## Searching crystals of space group R3m for a given effective hole mass

I ask which of 10 crystals of space group R3m has an effective hole mass of 0.28 mₑ, within 0.05 mₑ, and calculate the effective hole mass for one candidate at a time with PBEsol in VASP. From earlier calculations, the candidates have the band gaps shown here.

| candidate | band gap (eV) |
|---|---|
| MgZn3Cd3Se7 | 0.77 |
| MgZn3Se4 | 1.38 |
| AlGaB2N4 | 2.58 |
| Ca2TiSnO6 | 3.05 |
| Si3Ge11 | 0.34 |
| InAlSb2 | 0.40 |
| Al2B3N5 | 2.56 |
| SrPbNF | 1.48 |
| HfGeO3 | 3.53 |
| Mg4Cd3Se3S4 | 1.20 |

The choice is guided by a trend seen earlier for crystals of space group R3m. Where the band gap is larger, the effective hole mass is mostly larger as well.

A first calculation, for Si3Ge11, gives an effective hole mass of 0.07 mₑ. The result stays under the target, so the next candidate should have a larger band gap. For MgZn3Cd3Se7, with 0.77 eV, I get 0.24 mₑ. So this is the crystal the search was meant to find.